The task is to find which of 9 crystals that contain aluminium has an elastic constant C33 of 210 GPa, to within 4 GPa. We work through the candidates one by one. The calculations use PET-OMat-S in UPET. We already have the formation energy for each candidate from earlier calculations. Here they are.

<table>
<tr><th>candidate</th><th>structure</th><th>formation energy (eV/atom)</th></tr>
<tr><td>ThAl8Pd4</td><td>I4/mmm</td><td>-0.6916</td></tr>
<tr><td>Al3Ga4Sb7</td><td>R3m</td><td>-0.1436</td></tr>
<tr><td>Al3Cu2Rh</td><td>P4/mmm</td><td>-0.4970</td></tr>
<tr><td>YZn4Al8</td><td>I4/mmm</td><td>-0.0985</td></tr>
<tr><td>AlGa6Sb3As4</td><td>R3m</td><td>-0.2421</td></tr>
<tr><td>Al4InAs2P3</td><td>R3m</td><td>-0.4803</td></tr>
<tr><td>AlFeCoNi</td><td>P4mm</td><td>-0.3055</td></tr>
<tr><td>Al2Ni</td><td>I4/mmm</td><td>-0.3883</td></tr>
<tr><td>GaAlAs2</td><td>R3m</td><td>-0.4053</td></tr>
</table>

Among crystals that contain aluminium, a higher formation energy mostly goes with a lower elastic constant C33. This is known from earlier results. It guided my choice.

For AlGa6Sb3As4, the first candidate, we get 109 GPa.

Since the result is too low, we look for a lower formation energy. ThAl8Pd4 has -0.6916 eV/atom. Its result is 212 GPa.

It meets the target within the tolerance. The search needed two runs to find this crystal.